We search 8 single layers that contain phosphorus for an in-plane Young's modulus of 80.8 N/m, within 5.0 N/m. The calculations use PBE in CP2K. One candidate is done at a time.

From earlier calculations, the mean nearest-neighbour distance is known for every candidate. It is listed below.

| candidate | mean nearest-neighbour distance (Å) |
|---|---|
| B3PN2 | 1.542 |
| AlBP2 | 1.968 |
| BP | 1.852 |
| Ga3P2N | 2.004 |
| B3P2N | 1.598 |
| InBiPI | 2.937 |
| InBiPCl | 2.789 |
| Al3P2N | 1.968 |

Earlier results for single layers that contain phosphorus show a trend. Those with a larger mean nearest-neighbour distance mostly have a lower in-plane Young's modulus. This guides the choice.

For BP, the first candidate, the calculation gives 136.8 N/m.

The result is above the target. So the next pick is Ga3P2N, with a larger mean nearest-neighbour distance of 2.004 Å. It gives 74.1 N/m.

The result is below the target. So the next pick is AlBP2, with a smaller mean nearest-neighbour distance of 1.968 Å. It gives 82.9 N/m.

This crystal matches the target 80.8 N/m. The search stops after three runs.